The question considered is which pressure brings the volume per atom of Ge4Te3Se (C2/m) to 23.635 Å³, with a tolerance of 0.100 Å³. It is answered by LDA calculations in CP2K. The search is restricted to the computed settings, namely 0, 2, 4 and 8 GPa.

The first run, at 0 GPa, gives 24.337 Å³. As pressure lowers the volume per atom, and the value obtained so far was too high, the search continued with 4 GPa. The result was 22.930 Å³. From the last two points, a linear estimate puts the target at roughly 2.0 GPa. The nearest setting is 2 GPa, where the result is 23.585 Å³. The target is reached at 2 GPa, where the result is 23.585 Å³, after three runs.